Which of 12 crystals that contain gallium has a band gap of 1.52 eV, within 0.06 eV? This was determined by calculating the band gap of one candidate at a time in GPAW 26.7.0 with PBEsol. Structural relaxation was done separately with PBE, and the relaxed structures were used as input. For each candidate, the mean atomic mass is already available:

| candidate | mean atomic mass (u) |
|---|---|
| GaInS3 (P6_3/mmc) | 56.14 |
| AlGa2P3 (C222_1) | 43.23 |
| Al2Ga3InAs6 (Cm) | 68.96 |
| ScAl2GaN4 (P4mm) | 28.08 |
| YGaN2 (Cm) | 46.66 |
| Ga6AsP5 (C2) | 54.01 |
| Mn2GaAg4Sn (R-3m) | 91.22 |
| GaIn2N3 (P3m1) | 56.90 |
| GaIn4As4P (Cm) | 85.97 |
| GaTlSe2 (I222) | 108.01 |
| AlGa2As3 (I-4m2) | 65.20 |
| Al2Ga3InSb6 (Cm) | 92.38 |

Previous results on crystals that contain gallium were used as a guide. For these, a higher mean atomic mass has mostly been accompanied by a smaller band gap. For Ga6AsP5, taken as the first candidate, 1.31 eV is obtained. Too low a value is obtained, so the search moves to a lower mean atomic mass. YGaN2, at 46.66 u, gives 1.46 eV. This crystal is thus the one that was sought, found after two runs.